Which biaxial strain in the (0001) plane gives HfMoCN (P3m1) the wanted mean nearest-neighbour distance?

The aim is a mean nearest-neighbour distance of 2.1730 Å for HfMoCN (P3m1), within 0.0020 Å, by changing the biaxial strain in the (0001) plane. Each setting was calculated with PBEsol, using GPAW. Keep in mind that we can only run the calculations at -3, -2, -1 and 0 %, so the answer has to be one of those settings.

The first run, at 0 %, gives 2.1988 Å. The current result is too high, and stretching a crystal usually moves its atoms apart. Putting those two together, the next setting to try was -1 %. It gave 2.1879 Å. Drawing a straight line through the last two results puts the target at roughly -2.4 %. The closest setting I could use is -2 %, and it gives 2.1773 Å. The value moved toward the target, though not far enough. Going further, to -3 %, gives 2.1671 Å. No setting hits the target. The results for -3 % and -2 %, which are neighbours in the range, bracket 2.1730 Å, but neither is within the tolerance. The closer of the two is -2 %, at 2.1773 Å. A straight line between them reaches 2.1730 Å at about -2.4 %.